**Finding the biaxial strain in the (100) plane that gives Ni4B3 (C2/c) the wanted strain normal to the plane**

In this exercise, the biaxial strain in the (100) plane is varied until the strain normal to the plane of Ni4B3 (C2/c) lies within 0.2 % of 2.6 %. The strain normal to the plane is calculated with PBE in VASP 6.6.1. The settings that can be run are -3, -1.5, +1.5 and +3 %, and nothing in between.

Starting at +3 %, the result is −2.1 %. So far the result is too low, and it is known that a crystal that is stretched in a plane usually gets thinner across it. The search therefore continues with −1.5 % and obtains 1.1 %. Drawing a straight line through the last two results gives an estimate of about −3.6 %. We run at −3 %, the nearest available setting, and get 2.5 %. That is close enough to 2.6 % to lie within the tolerance, so the search stops after three runs.